**Which biaxial strain in the (100) plane gives the wanted density for TiTaMo2 (Imm2)**

This search looks for the biaxial strain in the (100) plane that gives TiTaMo2 (Imm2) a density of 10.577 g/cm³. The tolerance is 0.020 g/cm³. Each run uses PBEsol in VASP 6.6.1. Settings are fixed in advance. They are 0, +1, +2 and +3 %, and runs are possible at these only.

At 0 %, the first calculation gives 10.966 g/cm³.

So far the result is too high. Since stretching a crystal usually lowers its density, the search moves to +1 %. That run gives 10.839 g/cm³.

The last two runs suggest, on a straight line, a setting of about +3.1 %. The nearest available one is +3 %. At +3 %, the value is 10.572 g/cm³.

The run at +3 % gives 10.572 g/cm³. That meets the target of 10.577 g/cm³. The search took three runs.